**Finding the share of Sn replaced by Pb at which BaSnS2 (P2_1/c) reaches a target formation energy**

Calculations with PBE in VASP are used to determine the share of Sn replaced by Pb at which the formation energy of BaSnS2 (P2_1/c) equals −1.332 eV/atom, within a tolerance of 0.001 eV/atom. The setup permits calculations at 0, 25, 50, 75 and 100 %, and no other values can be chosen.

The first run, at 100 %, gives −1.340 eV/atom.

An extreme setting was tried first. Its result falls short of the target, which leaves settings on one side only. Next: 50 %, with −1.326 eV/atom.

The last two runs suggest, by a linear estimate, a setting of about 71 %. The closest one available is 75 %, and it yields −1.332 eV/atom.

The result falls within the tolerance, and the search stops after three runs.